The question: which of 9 crystals of three elements has a maximum zone-centre phonon frequency without LO shift of 370.56 cm⁻¹, within 20.00 cm⁻¹? We calculate the maximum zone-centre phonon frequency without LO shift with PET-OMAD-S in UPET, one candidate at a time.

We start from known values. Earlier calculations give the following bulk moduli:

```
candidate          bulk modulus (GPa)
SrCd2Ge2 (I4/mmm)                  50
HgAl2Se4 (spinel)                  69
TiSi3C4 (Amm2)                    194
Si7Ge3C4 (Cm)                     132
YSc7N8 (Cmmm)                     196
HfInCu2 (Heusler)                 126
SiSn3C4 (P-43m)                   148
Si7SnC8 (P3m1)                    199
MgAg6Cl8 (Fm-3m)                   46
```

We can use a trend from earlier results. For crystals of three elements, the maximum zone-centre phonon frequency without LO shift is mostly higher where the bulk modulus is higher.

Starting with SiSn3C4, we get 668.38 cm⁻¹.

That is too high, so next we take a crystal with a lower bulk modulus: SrCd2Ge2, whose bulk modulus is 50 GPa. It gives 216.26 cm⁻¹.

A straight line through the last two results puts the target at a bulk modulus of about 83 GPa. Of those left, HgAl2Se4 comes nearest (69 GPa), and it gives 378.61 cm⁻¹.

So this is the crystal we wanted, and the search ends here.